Which of 12 crystals of space group Pm has a shear modulus of 110.48 GPa, within 3.00 GPa? I worked through them one at a time with PET-OMat-S calculations in UPET.

Earlier calculations give the mean nearest-neighbour distance of each candidate, listed in the table below.

| candidate | mean nearest-neighbour distance (Å) |
|---|---|
| Cd10Te3Se5S2 | 2.679 |
| Co2Pt2SiGe | 2.377 |
| CoNi2PtGe4 | 2.384 |
| In3AsP2 | 2.594 |
| Ti2PtWSi4 | 2.488 |
| Fe2CoPdB4 | 1.966 |
| Ti3WSi4 | 2.478 |
| Al2GaIn | 2.855 |
| Ni2PtIrSi2Ge2 | 2.372 |
| MnFe4Co3 | 2.449 |
| NiPtIr2Ge4 | 2.460 |
| CoIrW2Mo4 | 2.514 |

For crystals of space group Pm, earlier results show that those with a larger mean nearest-neighbour distance mostly have a lower shear modulus, so I used that to guide the choice.

First I calculated Al2GaIn and got 9.28 GPa.

To bring the value up, Ni2PtIrSi2Ge2 is chosen for its smaller mean nearest-neighbour distance (2.372 Å). Result: 67.79 GPa.

The straight line through the last two points hits the target around a mean nearest-neighbour distance of 2.020 Å. Fe2CoPdB4 is closest among the rest, with 1.966 Å, and gives 110.54 GPa.

So this crystal is the answer, after three runs.